For MoPbO3 (cubic perovskite), the pressure is sought at which the minimum optical phonon frequency comes to 52.0 cm⁻¹, with a tolerance of 0.8 cm⁻¹. Each run is a PBEsol calculation in VASP. Calculations are available only at 0, 2, 4 and 6 GPa.

Beginning at 6 GPa, the calculation returns 62.6 cm⁻¹. A value that is too high at the extreme setting of the range leaves only one direction open. The search continued with 2 GPa and obtained 52.1 cm⁻¹. The value falls within the tolerance, which ends the search after two runs.